The task is to identify, from 8 crystals that contain sulfur, a crystal whose maximum instantaneous d-shell moment equals 3.18 μB within 0.10 μB. I proceed candidate by candidate, calculating the maximum instantaneous d-shell moment with PBEsol+DMFT in w2dynamics. The geometries come from an earlier relaxation with HSE06. The calculations assume a paramagnet at 600 K.

The table below gives the maximum lasting d-shell moment for each candidate, as obtained in earlier calculations.

<table>
<tr><th>candidate</th><th>structure</th><th>max. lasting moment of a d shell (μB)</th></tr>
<tr><td>MnS</td><td>wurtzite</td><td>4.80</td></tr>
<tr><td>MgMnCu4Si2S8</td><td>Pm</td><td>4.79</td></tr>
<tr><td>La2TaNbS8</td><td>C2</td><td>0.07</td></tr>
<tr><td>La2NiS4</td><td>I4/mmm</td><td>0.54</td></tr>
<tr><td>SrMnSO6</td><td>P312</td><td>2.95</td></tr>
<tr><td>LaNbS4</td><td>C2/c</td><td>0.00</td></tr>
<tr><td>MnCu2SiS4</td><td>Pmn2_1</td><td>4.79</td></tr>
<tr><td>Mn5HgSe2S4</td><td>P3m1</td><td>4.82</td></tr>
</table>

Earlier results for crystals that contain sulfur show that those with a larger maximum lasting d-shell moment mostly have a larger maximum instantaneous d-shell moment. I use this to guide the choice of the next candidate. I began with La2TaNbS8, for which the maximum instantaneous d-shell moment comes out as 1.63 μB. Too low. The next choice is therefore SrMnSO6, with a larger maximum lasting d-shell moment of 2.95 μB. Its result is 3.16 μB. This crystal is the one sought, and two runs were enough to find it.